At which biaxial strain in the (001) plane does the volume per atom of SrSc2HfO6 (Imm2) reach 12.836 Å³, within 0.020 Å³? We answer this with MACE-MPA-0+D3(BJ) calculations in MACE. The available settings are -1.5, -0.75, 0, +0.75 and +1.5 %, and no others can be used for a run.

At 0 %, the starting point, the result is 12.726 Å³.

So far the result is too low. We know that stretching a crystal usually gives it more volume, and this tells us which side to move to. The next setting is +0.75 %, and it gives 12.849 Å³.

This is close enough to 12.836 Å³, so the search is complete after two runs.

To hit 12.836 Å³ exactly, interpolation between the runs suggests about +0.671 %.